Calculations with PBEsol in VASP were used to locate the biaxial strain in the (0001) plane at which the electronic permittivity of La2O3 (P6/mmm) came to 3.709, within 0.004. Only the settings -2, -1, 0, +1 and +2 % were available for the calculations.

A first calculation was performed at 0 % and yielded 3.725. The result exceeded the target. Since one run could not indicate the direction, a further run followed at +1 %, which gave 3.707. The target of 3.709 was thus met within the tolerance, and no further runs were made.